Which biaxial strain in the (001) plane gives Fe3Pt (Cu3Au type) a density of 12.06 g/cm³, within 0.01 g/cm³? This is found by calculation, with PBEsol in VASP 6.6.1. Calculations are limited to -2.4, -1.2, 0, +1.2 and +2.4 %.

The search begins at 0 %, which gives 12.16 g/cm³. So far the result is too high. It is known that stretching a crystal usually lowers its density. The search therefore moves to +2.4 %, which gives 12.05 g/cm³. This lies close enough to the target of 12.06 g/cm³, and the search stops after two runs. By interpolation, the setting for exactly 12.06 g/cm³ is about +2.18 %.